At which biaxial strain in the (11-20) plane does the band gap of AlGaO3 (R3c) reach 3.43 eV, within 0.02 eV? Calculations with PBE+D3 in SIESTA 5.4.2 answer this. Runs could be performed at -2, -1, 0, +1 and +2 % and at no other settings.

A first calculation at 0 % gives 3.57 eV. With the result too high and no direction yet known, a second run is made at -1 %, giving 3.66 eV. On a straight line through the two latest results, the target falls at about +1.6 %, and the run at +2 %, the nearest available setting, gives 3.29 eV. A straight line through the last two runs reaches the target at about +0.9 %. The nearest available setting is +1 %, which gives 3.44 eV. Since this is within the tolerance of the target value, the search was complete after four runs.

In the table that follows, the runs discussed above are given in chronological order.

| strain (%) | band gap (eV) |
|---|---|
| 0 | 3.57 |
| -1 | 3.66 |
| 2 | 3.29 |
| 1 | 3.44 |